Which of 16 crystals of space group P2_1/m has an effective hole mass of 0.5 mₑ, within 0.1 mₑ? We calculated the effective hole mass with rev-vdW-DF2 in VASP, one candidate at a time.

The candidates and their band gap, taken from earlier calculations, are given below.

```
candidate,band gap (eV)
PdSeO3,1.0
Ge3SnSe4,0.5
GeSnS2,0.8
TlGeF3,3.3
WMoTe3Se,0.7
Ca3SO6,3.5
ZnSnO2,1.1
PbSeO3,2.9
Tl4O3,0.7
Mo2SeS3,0.8
HfS3,1.0
CrWO6,1.0
PtSnSe2S2,0.3
Sn2Se3S,0.5
CrMoO6,1.3
GeBiSbTe4,0.4
```

Among crystals of space group P2_1/m, a larger band gap mostly goes with a larger effective hole mass, according to earlier results. This trend guided the search. PbSeO3 was calculated first. It gives 2.0 mₑ. To lower the result, we chose WMoTe3Se, whose band gap is smaller (0.7 eV). This gives 1.7 mₑ. The result exceeds the target. PtSnSe2S2, with its smaller band gap of 0.3 eV, gives 0.4 mₑ. It is therefore the crystal we were looking for. The search took three runs.